# Screening crystals of space group P3m1 that contain sulfur by shear modulus

Question: which of 10 crystals of space group P3m1 that contain sulfur has a shear modulus of 18.3 GPa, within 0.3 GPa? The shear modulus is calculated with SevenNet-0 in SevenNet, one candidate at a time. Known formation energies of the candidates, from earlier calculations:

| candidate | formation energy (eV/atom) |
|---|---|
| MgHg5Se3S3 | -0.3644 |
| Mg3HgS4 | -1.0795 |
| Cd8Te4Se3S | -0.5405 |
| Zn4TeSe2S | -0.6478 |
| MgCd5Se3S3 | -0.7513 |
| Mg5HgSe2S4 | -1.1396 |
| Hg6SeS5 | -0.1402 |
| MgZn5Se3S3 | -0.8531 |
| Zn2TeS | -0.5753 |
| Mg2ZnCd3Se2S4 | -0.8799 |

In earlier results for crystals of space group P3m1 that contain sulfur, formation energies and shear moduli mostly move in opposite directions. A higher formation energy thus suggests a lower shear modulus.

The search starts with Zn2TeS, which gives 13.7 GPa. The value falls short of the target, so the choice moves to a lower formation energy. Mg2ZnCd3Se2S4 (-0.8799 eV/atom) gives 15.3 GPa. Since the value is too low, the next candidate has a lower formation energy: Mg3HgS4, with -1.0795 eV/atom. Result: 18.3 GPa. This matches the target of 18.3 GPa, so this crystal is the one sought. The search ends after three runs.